The task is to determine the strain along [0001] under uniaxial stress that brings the Fermi velocity of FeB2 (P6/mmm) to 3.39 ×10⁵ m/s ± 0.04 ×10⁵ m/s, by calculations with PBEsol in GPAW. The accessible settings are limited to -2.4, -1.2, 0, +1.2 and +2.4 %.

Run one is made at -2.4 % and gives 3.60 ×10⁵ m/s. A value too high at the extreme setting leaves settings on one side only. Of these, -1.2 % comes next. Its result is 3.59 ×10⁵ m/s.

The last step went the right way but not far enough. The next run, at 0 %, gives 3.39 ×10⁵ m/s. This is within the tolerance, and the search ends.